Tuning the electron affinity of BN (single layer) by biaxial strain in its plane

We search for the biaxial strain in its plane that brings the electron affinity of BN (single layer) to 1.21 eV ± 0.01 eV, using PBE in Quantum ESPRESSO. Runs are restricted to 0, +0.75, +1.5 and +2.25 %, with no intermediate settings possible.

A first calculation at +2.25 % returns 1.40 eV. Since the first run, at the extreme setting, came out too high, the search can only move in one direction. +1.5 % comes next and gives 1.31 eV.

A straight line through the two latest results crosses the target at roughly +0.67 %. With +0.75 % as the nearest available setting, the run gives 1.23 eV. The last step helped but fell short. The run at 0 %, further along, gives 1.21 eV. This meets the target within the tolerance, which ends the search.

The runs, in the order in which they were made:

| strain (%) | electron affinity (eV) |
|---|---|
| 2.25 | 1.40 |
| 1.5 | 1.31 |
| 0.75 | 1.23 |
| 0 | 1.21 |